### Matching a set volume per atom within crystals of four elements

For 15 crystals of four elements, the question is which one has a volume per atom of 24.0 Å³, give or take 0.7 Å³. The volume per atom of each candidate is calculated in turn with PBEsol in VASP 6.6.1. Known values of mean atomic mass for all candidates are listed here.

```
candidate   structure  mean atomic mass (u)
Ta2NbMoC4        Cmm2                  74.8
MnAlCdCu         P4mm                  64.5
TaNb5C3N3       P-62m                  60.3
Cu2SiSeS2        Imm2                  49.7
MnCrNi2As2         Pm                  62.4
YGaInN3          Imm2                  52.6
ScGa2InO6          R3                  39.5
In4Te2SeS          Cm                 103.2
Mg4AsNCl2       I-4m2                  32.1
BeCdTeSe         P3m1                  82.0
Si7GeSnC3          Cm                  35.3
Ca2SnPbO6      P4/mmm                  50.2
BaAg2SnS4        I222                  75.0
CdCu2SnTe4       Ama2                 108.6
BaIn2AgIr        I4mm                 133.4
```

Within crystals of four elements, earlier results point to a larger volume per atom for those with a higher mean atomic mass, in most cases. This serves as a guide in the search.

Starting with Ca2SnPbO6, the calculation gives 13.9 Å³.

Since the value is below the target, a candidate with a higher mean atomic mass is chosen: In4Te2SeS, at 103.2 u. Its result is 28.2 Å³.

A straight line through the last two results puts the target at a mean atomic mass of about 87.6 u. Of the remaining candidates, BeCdTeSe comes nearest (82.0 u), and it gives 25.0 Å³.

A linear estimate from the last two results gives a mean atomic mass of about 75.4 u. With 75.0 u, BaAg2SnS4 is the closest of the remaining crystals, and it yields 24.2 Å³.

This is the crystal that was looked for, so the search ends here.